A hunt through crystals that contain hafnium for a given volume per atom

Which of 11 crystals that contain hafnium has a volume per atom of 13.5 Å³, within 0.3 Å³? We calculate the volume per atom of one candidate at a time with LDA in Quantum ESPRESSO.

Below, each candidate appears with its known mean atomic mass.

| candidate | mean atomic mass (u) |
|---|---|
| HfAlB4 (Pmmm) | 41.5 |
| HfPd2Si2 (I4/mmm) | 89.5 |
| HfN (zinc blende) | 96.2 |
| ZrHfO4 (Cmmm) | 55.6 |
| Hf2Cu (I4/mmm) | 140.2 |
| ZrHfAl4 (F-43m) | 62.9 |
| Hf3Si3N8 (Imm2) | 52.3 |
| HfTi2C3 (I4/mmm) | 51.7 |
| Hf2Cd (I4/mmm) | 156.5 |
| ZrHfNi2Si4 (Pm) | 62.4 |
| HfTiSi3Ge (C2) | 63.9 |

Earlier results for crystals that contain hafnium show that those with a higher mean atomic mass mostly have a larger volume per atom as well. This trend guides the choice of candidates. The search starts with Hf3Si3N8. Its volume per atom is 10.8 Å³. That is too low, so we pick a crystal with a higher mean atomic mass: HfPd2Si2, with 89.5 u. It gives 15.1 Å³. The last two results, joined by a straight line, suggest a mean atomic mass of about 75.7 u. Among those left, HfTiSi3Ge (63.9 u) fits best. Its result is 14.9 Å³. That is too high, so we pick a crystal with a lower mean atomic mass: ZrHfO4, with 55.6 u. It gives 12.2 Å³. On a straight line, the target sits at a mean atomic mass around 59.6 u. We pick ZrHfNi2Si4, whose mean atomic mass of 62.4 u comes closest, and obtain 13.6 Å³. This crystal fits the target, and the search finishes after five runs.